Which of the crystals that contain phosphorus has the wanted longitudinal speed of sound

We're looking among 14 crystals that contain phosphorus for one with a longitudinal speed of sound of 4.057 km/s, give or take 0.200 km/s. Each candidate is calculated with GFN1-xTB in tblite 0.8.0, one after the other.

The mean atomic mass of every candidate is known in advance, so here it is.

```
candidate,structure,mean atomic mass (u)
B4P3N,P6_3mc,18.8
Ga8Sb2As3P3,Pm,69.9
B6As2PN3,P31m,24.0
B4SbAsP2,R3m,37.7
Al2Ga3As4P,R3m,59.4
Al4SbAsP2,I-4,45.8
Al2In3P5,R3m,55.3
Al3As2P,Cm,43.6
Al4InP5,R3m,37.8
In2AsP,F-43m,83.9
In4SbP3,I-42m,84.2
Ga3In2P5,R3m,59.4
In3AsP2,I-4m2,80.2
AlGa2As2P,Imm2,57.9
```

So for crystals that contain phosphorus, the earlier results suggest a rule: when the mean atomic mass is higher, the longitudinal speed of sound is mostly lower. We use that to pick candidates. For the first run we take B4SbAsP2 and get 8.042 km/s. Too high. We go to a higher mean atomic mass and take Ga8Sb2As3P3, whose mean atomic mass is 69.9 u. That gives 4.601 km/s. Using a straight line through the two latest results, we'd want a mean atomic mass of about 75.0 u. Among those left, In3AsP2 is nearest at 80.2 u, and its result is 4.279 km/s. We're over the target, so the next candidate should have a higher mean atomic mass. In2AsP has 83.9 u, and it comes out at 4.044 km/s. That is within the tolerance, so this crystal is the one we were looking for, found after four runs.